The task is to find the biaxial strain in the (001) plane for which the in-plane stress of ZnS (zinc blende) equals 0.734 GPa, allowing 0.200 GPa. Runs are done with PET-OMAD-S in UPET. We are restricted to -2, -1, +1 and +2 %. Any other setting cannot be run.

At -2 % the result is -1.925 GPa. As the value is too low and more stretching needs more tensile stress, the search moves to +1 %. This gives 0.871 GPa. That meets the target of 0.734 GPa within tolerance. No further runs needed. An interpolation between the runs puts the exact value of 0.734 GPa at about +0.85 %.